At what biaxial strain in its plane does the minimum direct gap of AlGe2SbS5 (single layer) reach 1.022 eV, to within 0.009 eV? This is answered with a series of GLLB-SC calculations in GPAW. Structural relaxation was carried out separately, using PBEsol, before the properties were calculated. No intermediate settings are available, as runs are limited to -1.6, -0.8, 0, +0.8 and +1.6 %.

A first calculation at 0 % returns 1.136 eV. Too high. A single run cannot indicate the direction of change, so we try −0.8 % next, which gives 1.081 eV.

The last two runs, joined by a straight line, point to about −1.66 %. Running at the nearest available setting, −1.6 %, gives 1.017 eV. The result is close enough to 1.022 eV, and the search stops here after three runs.